**Locating the biaxial strain in the (010) plane at which GeSnO4 (Cmmm) reaches a target band gap**

GeSnO4 (Cmmm): the biaxial strain in the (010) plane is sought at which the band gap equals 2.543 eV within 0.080 eV. Runs use HSE06 in VASP 6.6.1. All crystal structures come from a prior relaxation with PBE. The available settings are limited to -3, -1.5, 0 and +1.5 %.

At 0 % the result is 2.357 eV. Since the value is too low and a single run gives no direction, the next run is at -1.5 %. Result: 2.780 eV. The search stops with no accepted setting. The results for -1.5 % and 0 %, which are neighbouring settings, enclose the target of 2.543 eV, but both miss the tolerance. 0 % gives the nearest value, 2.357 eV. A linear estimate places the target near -0.7 %.